The question is at which biaxial strain in the (0001) plane the strain normal to the plane of Na2TaNbO6 (R3) reaches 1.209 %, within 0.100 %. Calculations with PBE in Quantum ESPRESSO answer it. The available runs are limited to -2, -1, +1 and +2 %.

At -1 %, the first run gives 0.594 %.

The next run uses -2 % and gives 1.224 %. This choice follows from the last result, which was too low, and from the fact that a crystal that is stretched in a plane usually gets thinner across it.

The result is close enough to the target. The search took two runs.

Interpolating between the runs gives about -1.98 % for exactly 1.209 %.